### How the share of S replaced by Te can be chosen to give SiS2 (Ibam) a required lattice parameter c

In this example we ask at which share of S replaced by Te the lattice parameter c of SiS2 (Ibam) reaches 5.5276 Å, within 0.0300 Å. We answer the question with calculations using rev-vdW-DF2 in VASP. The calculations can be carried out only at the following settings: 0, 12.5, 50, 75 and 100 %.

The first run, at 0 %, gives 5.4845 Å.

With the first run at an end of the range and its result too low, the remaining candidates lie on one side. 50 % is run next and gives 5.8995 Å.

Since the results at 0 % and 50 % enclose the target, the next run is at 12.5 %, between the two. The result is 5.5472 Å.

This lies within the tolerance, and we stop the search at this point.